# Finding the pressure that gives Sr2MgNb2PbO9 (P-3m1) a target lattice parameter a

The target is a lattice parameter a of 5.549 Å (within 0.010 Å) for Sr2MgNb2PbO9 (P-3m1). Calculations with PBE in the unnamed plane-wave code locate the required pressure. Runs are available at 0, 5, 10, 15 and 20 GPa and at no intermediate values.

The first run, at 10 GPa, gives 5.603 Å. Physical reasoning sets the next step: pressure usually shortens the lattice parameters. As the value is too high, the search continues at 15 GPa and obtains 5.554 Å. Since this matches the target of 5.549 Å within the tolerance, no further runs are needed.